The objective is to find, among 11 crystals of two elements, a crystal whose bulk modulus is 301 GPa within 10 GPa. Each candidate is calculated separately with LDA in the unnamed code.

The candidates and their volume per atom, as obtained in earlier calculations, are listed in the table below.

| candidate | structure | volume per atom (Å³) |
|---|---|---|
| SiSe2 | Ibam | 25.9 |
| GaSb | Immm | 22.1 |
| Mo2C | P-3m1 | 12.1 |
| TiSi2 | Cmcm | 13.6 |
| YRh | CsCl type | 18.8 |
| MoGe2 | I4/mmm | 14.5 |
| ScAs | rock salt | 19.2 |
| GaP | R-3m | 19.6 |
| InSe | P-6m2 | 27.8 |
| HfOs | CsCl type | 16.4 |
| Mo2N | I4_1/amd | 11.6 |

Among crystals of two elements, a larger volume per atom has in earlier results mostly gone with a lower bulk modulus. The choice of candidates is guided accordingly. The search begins with TiSi2. Its bulk modulus is calculated as 144 GPa. Since the result falls short of the target, the next candidate should have a smaller volume per atom. This is Mo2N (11.6 Å³), which gives 330 GPa. Drawing a straight line through the two most recent results gives a volume per atom of roughly 11.9 Å³. Among those left, Mo2C (12.1 Å³) is nearest and yields 302 GPa. The crystal sought has thus been found after three runs.